Question: which biaxial strain in the (010) plane gives NbWMo2Se8 (Pmm2) a volume per atom of 20.447 Å³, to within 0.050 Å³? Runs with VASP 6.6.1 at the PBE+D3(BJ) level settle it. We can run at -1.6, -0.8, 0, +0.8 and +1.6 % and at no other setting.

At 0 %, the starting value is 20.036 Å³. The value so far is too low. Since stretching a crystal usually gives it more volume, the next setting is +1.6 %, which gives 20.555 Å³. With the target between the values at 0 % and +1.6 %, a run at +0.8 % follows, giving 20.296 Å³. Neither +0.8 % nor +1.6 %, which are neighbours among the available settings, gives a result within tolerance, although 20.447 Å³ lies between the two. The nearest result is 20.555 Å³, from +1.6 %. Interpolating linearly gives about +1.27 %.